We want to find the biaxial strain in the (001) plane at which HfTiPb2O6 (I4/m) has an in-plane stress of −3.43 GPa, within 0.50 GPa. The runs are done with PET-MAD-S 1.6+D3(BJ) in UPET 0.3.1. Keep in mind that calculations are available only at -1.6, -0.8, +0.8 and +1.6 %, so the answer has to be one of these settings.

We start at −0.8 % and obtain −2.40 GPa. So far the result is too high. Recall that more stretching needs more tensile stress. Following that, we try −1.6 % next and obtain −4.94 GPa. Neither −1.6 % nor −0.8 % gives a result within the tolerance, although the target of −3.43 GPa lies between them and they are adjacent settings. The closest result is the one for −0.8 %, namely −2.40 GPa. A straight-line estimate between the two places the target at about −1.12 %.